Looking for a target formation energy among crystals that contain manganese

This search goes through 9 crystals that contain manganese to find one with a formation energy of −0.4025 eV/atom, within 0.0200 eV/atom. The formation energy is calculated for one candidate at a time, using LDA in VASP. The mean atomic mass is already known for every candidate, as listed below.

| candidate | mean atomic mass (u) |
|---|---|
| MnCdTeSe (R-3m) | 93.5 |
| MnFeCo3Pd3 (Pmmm) | 75.9 |
| Sr2TiMnSe6 (Fm-3m) | 75.2 |
| MnFe2CoB2 (Fmm2) | 41.2 |
| Mn3AuIrMo3 (Pm) | 105.2 |
| MnZnTeSe (R-3m) | 81.7 |
| MnAlNi2 (Heusler) | 49.8 |
| Mn3Co4 (R-3m) | 57.2 |
| MnGa2Co (Heusler) | 63.3 |

For crystals that contain manganese, earlier results suggest that the mean atomic mass and the formation energy tend to rise together: a higher mean atomic mass mostly means a higher formation energy. That guides which candidate to try.

We start with MnZnTeSe, which gives −0.0944 eV/atom.

The result is above the target, so we move to a lower mean atomic mass and try MnGa2Co, at 63.3 u. It gives −0.1666 eV/atom.

That is too high, so we pick a crystal with a lower mean atomic mass next: MnAlNi2, whose mean atomic mass is 49.8 u. It gives −0.3162 eV/atom.

A linear estimate based on the last two results lands at a mean atomic mass of about 42.0 u. The nearest remaining candidate, MnFe2CoB2 (41.2 u), gives −0.4000 eV/atom.

This crystal meets the target of −0.4025 eV/atom within the tolerance, and the search ends.